Among 10 crystals that contain cadmium, the one with a transverse speed of sound of 1.82 km/s, within 0.05 km/s, is sought. The transverse speed of sound is calculated for one candidate at a time with PBEsol in GPAW 26.7.0.

The candidates are listed below together with their mean nearest-neighbour distance, taken from earlier calculations.

```
candidate,structure,mean nearest-neighbour distance (Å)
CdTe,P6_222,2.83
CdSe3C,R-3c,2.04
ZnCdSn2Sb4,I-4,2.70
CdCuO2,P4/mmm,2.24
HgCdTe2,P-4m2,2.81
MgCdF4,Cmmm,2.04
Cd3HgS4,P-43m,2.52
CaCdAu2,Heusler,2.98
Mg4ZnCdO6,P2/m,2.12
Zn2Cd2SeS3,P3m1,2.42
```

Among crystals that contain cadmium, earlier results indicate that the transverse speed of sound is mostly lower where the mean nearest-neighbour distance is larger. This trend was used in selecting candidates.

The search is started with CdCuO2, which gives 2.22 km/s.

This result is too high, so a crystal with a larger mean nearest-neighbour distance is taken next: Zn2Cd2SeS3, with a mean nearest-neighbour distance of 2.42 Å. It gives 2.15 km/s.

A crystal with a larger mean nearest-neighbour distance is required because the result lies above the target. ZnCdSn2Sb4, with a mean nearest-neighbour distance of 2.70 Å, is calculated next and gives 1.90 km/s.

A linear estimate from the two most recent results points to a mean nearest-neighbour distance of about 2.79 Å. The nearest remaining candidate is HgCdTe2, with 2.81 Å, for which 1.43 km/s is obtained.

A mean nearest-neighbour distance between 2.70 Å and 2.81 Å is indicated by the search rule together with the results obtained so far. Since no untried candidate has a mean nearest-neighbour distance within these bounds, no further calculations were carried out. The closest result, 1.90 km/s, was obtained for ZnCdSn2Sb4.